At which pressure does HgS (zinc blende) attain a volume per atom of 27.10 Å³ (tolerance 0.20 Å³)? This is addressed with r2SCAN calculations performed in the unnamed plane-wave code. Calculations are available only at the following settings: -2, -1, 0, 0.3, 0.7, 1.5, 3, 5, 7.5 and 10 GPa.

The first run, at 0 GPa, gives 26.05 Å³. It is known that pressure lowers the volume per atom. As the value so far is too low, the search moves to -2 GPa, which gives 27.04 Å³. The target of 27.10 Å³ is thus reached within tolerance after two runs.